# Finding the right elastic constant C33 among crystals of space group I-4m2

The aim here is to find, among 13 crystals of space group I-4m2, one with an elastic constant C33 of 67.0 GPa to within 6.0 GPa. Each candidate is calculated in turn using PET-MAD-S 1.6 in UPET 0.3.1. The mean nearest-neighbour distance of every candidate is already known from earlier calculations. The table below collects these values.

| candidate | mean nearest-neighbour distance (Å) |
|---|---|
| Ga2InBi2As | 2.669 |
| Al2GaSbAs2 | 2.509 |
| Al5Sb3As2 | 2.578 |
| Mg2Zn3SeS4 | 2.389 |
| Al2GaSb2As | 2.578 |
| HfBN2Cl | 1.788 |
| Cd3SeS2 | 2.567 |
| Si3GeSn2 | 2.521 |
| GaIn2SbAs2 | 2.605 |
| Zn3Cd2SeS4 | 2.417 |
| Hg5TeS4 | 2.604 |
| AlIn4As3P2 | 2.544 |
| AlIn2N3 | 2.036 |

Looking at earlier results for crystals of space group I-4m2, a larger mean nearest-neighbour distance usually comes with a lower elastic constant C33. The search makes use of this.

First up is GaIn2SbAs2, which gives 80.2 GPa. The last result is too high, which points to a crystal with a larger mean nearest-neighbour distance. For Ga2InBi2As, with 2.669 Å, we get 64.5 GPa. This is the crystal we were looking for, so the search stops here.